Which of 13 sheets that contain hafnium has a band gap of 4.40 eV, to within 0.05 eV? To answer this, the band gap is calculated for individual candidates in turn, using rev-vdW-DF2 in CP2K 2026.2.

Earlier calculations provide the mean nearest-neighbour distance for each candidate. These values are given in the following table.

```
candidate            form  mean nearest-neighbour distance (Å)
HfSnTeS3     single layer                                 2.58
HfTiPTe2     single layer                                 2.66
HfSeS        single layer                                 2.59
HfSnS4       single layer                                 2.56
HfPt3Te4Se4  single layer                                 2.63
ZrHfO4           2 layers                                 2.09
HfTeS            3 layers                                 2.66
HfPtS4           2 layers                                 2.44
HfTiS6       single layer                                 2.31
Hf3TiTe8         2 layers                                 2.85
ZrHfS6       single layer                                 2.34
HfS3         single layer                                 2.35
ZrHf3Se8         2 layers                                 2.68
```

For sheets that contain hafnium, earlier results indicate that the band gap is mostly smaller where the mean nearest-neighbour distance is larger. This trend is used to select the next candidate.

1. A first calculation, for HfTiS6, gives 0.62 eV.
2. To raise the result, the next crystal has a smaller mean nearest-neighbour distance: ZrHfO4, at 2.09 Å. Its calculation gives 4.38 eV.

This is the crystal in question, and no further candidates are examined.